The task is to find the pressure at which the volume per atom of Sr3Hf2O7 (I4/mmm) reaches 14.40 Å³, within 0.03 Å³. We answer it with PET-OMat-S calculations in UPET 0.3.1. Calculations are available only at 0, 1.5, 3, 4.5 and 6 GPa, so the answer has to be chosen from among these settings.

A first calculation at 0 GPa yields 14.94 Å³. We know that pressure lowers the volume per atom. With the value so far too high, this tells us to continue with 1.5 GPa, and that run yields 14.78 Å³. Taking the last two runs as points on a straight line puts the target at roughly 5.1 GPa. Running at 4.5 GPa, as near to that as the settings allow, gives 14.48 Å³. A straight line through the last two runs reaches the target at about 5.3 GPa. The nearest available setting is 6 GPa, which gives 14.35 Å³. Although 14.40 Å³ falls between the results for the neighbouring settings 4.5 GPa and 6 GPa, neither of them comes within the tolerance, so the search ends without a match. Of the two, 6 GPa comes closest with 14.35 Å³, and interpolating linearly between them puts the target near 5.4 GPa.

The following table gathers the runs from the steps above, kept in the sequence in which they were made.

| pressure (GPa) | volume per atom (Å³) |
|---|---|
| 0 | 14.94 |
| 1.5 | 14.78 |
| 4.5 | 14.48 |
| 6 | 14.35 |